**Selection of crystals of four elements by Debye temperature**

Among 13 crystals of four elements, a crystal with a Debye temperature of 457.21 K within 10.00 K is sought. The Debye temperature is obtained for one candidate after another from r2SCAN calculations in the unnamed plane-wave code.

The candidates and their mean nearest-neighbour distance, as obtained in earlier calculations, are listed in the table below.

```json
[
  {"candidate": "ZrTaNb2N4 (P-6m2)", "mean nearest-neighbour distance (Å)": 2.21},
  {"candidate": "HfTi3Al2C2 (P3m1)", "mean nearest-neighbour distance (Å)": 2.32},
  {"candidate": "AlB2SbP2 (P3m1)", "mean nearest-neighbour distance (Å)": 2.13},
  {"candidate": "Ca2Mg4Te5S (C2/m)", "mean nearest-neighbour distance (Å)": 2.91},
  {"candidate": "ZrTa2SiC4 (P3m1)", "mean nearest-neighbour distance (Å)": 2.01},
  {"candidate": "AlInAsP (P3m1)", "mean nearest-neighbour distance (Å)": 2.48},
  {"candidate": "Zr4Al2CN (P-3m1)", "mean nearest-neighbour distance (Å)": 2.46},
  {"candidate": "AlNi2AgTe4 (I-42m)", "mean nearest-neighbour distance (Å)": 2.53},
  {"candidate": "ZnAlInO4 (Imma)", "mean nearest-neighbour distance (Å)": 1.97},
  {"candidate": "ZrHf2CN2 (P3m1)", "mean nearest-neighbour distance (Å)": 2.26},
  {"candidate": "ZrHfSiC (P4/mmm)", "mean nearest-neighbour distance (Å)": 2.52},
  {"candidate": "HfVSn2O8 (Immm)", "mean nearest-neighbour distance (Å)": 1.99},
  {"candidate": "YGa2InO6 (P-3m1)", "mean nearest-neighbour distance (Å)": 1.99}
]
```

Within crystals of four elements, earlier results show a lower Debye temperature for most of those with a larger mean nearest-neighbour distance. This serves as a guide in choosing among the candidates.

1. The search begins with ZnAlInO4. Its Debye temperature is calculated as 564.84 K.
2. To lower the result, the next crystal has a larger mean nearest-neighbour distance: ZrTaNb2N4, at 2.21 Å. Its calculation gives 666.66 K.
3. The calculation for ZrTaNb2N4 runs against the rule of thumb, moving the result away from the target. Other influences besides the mean nearest-neighbour distance must be present. The search continues. Since the result exceeds the target, the next candidate should have a larger mean nearest-neighbour distance. This is AlNi2AgTe4 (2.53 Å), which gives 162.43 K.
4. From a straight line through the previous two results, the target should lie at a mean nearest-neighbour distance of about 2.34 Å. The nearest remaining crystal, HfTi3Al2C2 at 2.32 Å, gives 613.21 K.
5. Using a linear estimate from the last two results, the target corresponds to a mean nearest-neighbour distance of about 2.39 Å. Zr4Al2CN is closest with 2.46 Å, and its calculation yields 544.33 K.
6. With the result too high, a candidate with a larger mean nearest-neighbour distance is selected, namely ZrHfSiC at 2.52 Å. It yields 459.17 K.

This crystal matches the target of 457.21 K within the tolerance. The search ends after six runs.